We want to find the biaxial strain in the (001) plane at which GaInSb2 (P-4m2) has a band gap of 0.38 eV, give or take 0.01 eV. To get there, we run HSE06+D3(BJ) in VASP. For the structures, we started from ones relaxed with PBEsol. Keep in mind that the choices are -2, -1, 0 and +1 %. We can't do a run at any other setting.

Starting at -2 %, we get 0.52 eV.

Here the first run already used the outermost setting and landed too high. With only one side left to try, we take -1 %, and the result is 0.49 eV.

The last step helped but fell short. Going on to 0 %, we get 0.46 eV.

Good direction, so we keep going to +1 %, which gives 0.39 eV.

This is close enough to 0.38 eV, within the tolerance, so the search is done after four runs.